### Choosing the strain along [100] under uniaxial stress that gives AlGaCu2Se4 (I-4) a wanted volume per atom

For AlGaCu2Se4 (I-4), where does the volume per atom hit 21.347 Å³, to within 0.010 Å³, as we vary the strain along [100] under uniaxial stress? We find out with PET-OMAD-S in UPET 0.3.1. Keep in mind, though, that runs are possible at -1.5, 0, +1.5 and +3 % and nowhere in between.

The first run is at 0 %, and it comes out at 21.389 Å³. The value so far is too high, and since stretching a crystal usually gives it more volume, the next setting to try is -1.5 %, which gives 21.319 Å³. No available setting reaches the target. Between -1.5 % and 0 %, which are neighbours, the results straddle 21.347 Å³ without either landing within the tolerance. The closer result belongs to -1.5 %, at 21.319 Å³, and if we draw a straight line between the two points, the target falls at about -0.9 %.